## Searching among crystals of four elements for a chosen effective hole mass

The search here runs through 10 crystals of four elements, looking for an effective hole mass of 0.203 mₑ within 0.050 mₑ. Each candidate is calculated in turn with PBEsol, using SIESTA 5.4.2.

For every candidate, the band gap is known from previous calculations:

\begin{tabular}{lrr}
\hline
candidate & structure & band gap (eV) \\
\hline
HfSi4GeN8 & Pm & 2.62 \\
Ba3ZrHf2O9 & P4/mmm & 3.20 \\
TiSnPb2O6 & Fm-3m & 2.46 \\
Al4Ga3In3Sb10 & Pm & 0.31 \\
AlGaInP3 & Pmm2 & 1.24 \\
Zn2Hg2SnS5 & Imm2 & 0.86 \\
MgZnCdTe3 & P3m1 & 1.08 \\
RbKI2O8 & R-3m & 2.60 \\
Al3Ga2AsP4 & Imm2 & 1.42 \\
Zn2Cd2HgSe5 & Cm & 0.42 \\
\hline
\end{tabular}

Among crystals of four elements, a larger band gap has mostly gone together with a larger effective hole mass in earlier results, and that pattern guides the search. A calculation for Al3Ga2AsP4 opens the search and yields 0.263 mₑ. Above the target, then. Next in line is AlGaInP3, chosen for its smaller band gap of 1.24 eV, and it gives 0.233 mₑ. That matches the target of 0.203 mₑ, so this crystal is the one sought.